# Tuning the lattice parameter c of Si3Ge4Sn2C (P3m1) by pressure

We search for the pressure that brings the lattice parameter c of Si3Ge4Sn2C (P3m1) to 16.377 Å, with a tolerance of 0.010 Å. Each run uses GFN1-xTB in tblite. The choice of settings is limited to 0, 2, 4 and 8 GPa.

A first run at 0 GPa returns 16.502 Å. It is known that pressure usually shortens the lattice parameters. The value so far is too high, so the next run uses 2 GPa, with a result of 16.433 Å.

A straight line through the last two runs reaches the target at about 3.6 GPa. The nearest available setting is 4 GPa, which gives 16.371 Å. The deviation from the target of 16.377 Å is within the tolerance, so no further runs are needed.